To find a crystal among 9 films with (10-10) faces whose surface energy equals 2.8 J/m² within 0.1 J/m², we calculated the surface energy candidate by candidate using MACE-MPA-0 in MACE 0.3.16.

Values of the mean nearest-neighbour distance for all candidates are available from earlier calculations and are listed below.

```
candidate        crystal structure    film  mean nearest-neighbour distance (Å)
MnCdTe2(10-10)               P-3m1   7.3 Å                                 2.85
Ta2NbC3(10-10)               P-3m1   8.2 Å                                 2.11
ZrOs2(10-10)              P6_3/mmc  13.4 Å                                 2.67
WMoC2(10-10)                 P-3m1  10.1 Å                                 2.16
CuAu5Sn6(10-10)              P-3m1   3.8 Å                                 2.76
Hf2InC(10-10)             P6_3/mmc   5.8 Å                                 2.42
Ti2NbN3(10-10)               P-3m1   5.2 Å                                 1.97
VAlC2(10-10)                P6_3mc  11.4 Å                                 1.93
NiS(10-10)               NiAs type  14.9 Å                                 2.35
```

For films with (10-10) faces, a larger mean nearest-neighbour distance has mostly been found alongside a lower surface energy in earlier results, which informed the order in which candidates were examined.

The search started with MnCdTe2(10-10), whose surface energy comes out as 0.2 J/m². This is below the target, so we turned to a crystal with a smaller mean nearest-neighbour distance, namely Ta2NbC3(10-10) (2.11 Å), which gives 3.0 J/m². A straight line through the last two results puts the target at a mean nearest-neighbour distance of about 2.16 Å. Of those left, WMoC2(10-10) comes nearest (2.16 Å), and it gives 2.8 J/m². Its value matches the target of 2.8 J/m² within the tolerance, so this is the crystal that was sought.